The aim is to find the biaxial strain in the (100) plane at which ScTaPb2O6 (Amm2) has a density of 8.10 g/cm³, to within 0.02 g/cm³. I use PBE in VASP 6.6.1. The settings I can compute are limited to 0, +1.5, +3 and +4.5 %.

The first run, at 0 %, gives 8.59 g/cm³.
My current result is too high, and stretching a crystal usually lowers its density. I therefore chose +1.5 % and obtained 8.42 g/cm³.
The linear estimate from the last two runs is about +4.3 %. I run the closest setting, +4.5 %, and get 8.10 g/cm³.
+4.5 % gives 8.10 g/cm³, which is close enough to 8.10 g/cm³. That completes the search in three runs.